The task is set for CaS (rock salt). At which share of S replaced by Te does its bulk modulus come to 53.5 GPa, within 1.0 GPa? Calculations with PBEsol in VASP are used to answer this. Calculations can be carried out at 0, 25, 50, 75 and 100 %, and at no other settings.

A first run at 50 % gives 47.8 GPa.
This result is too low. To find the direction, a second run is needed. At 25 %, it gives 53.6 GPa.
The tolerance is met, so no further runs are needed.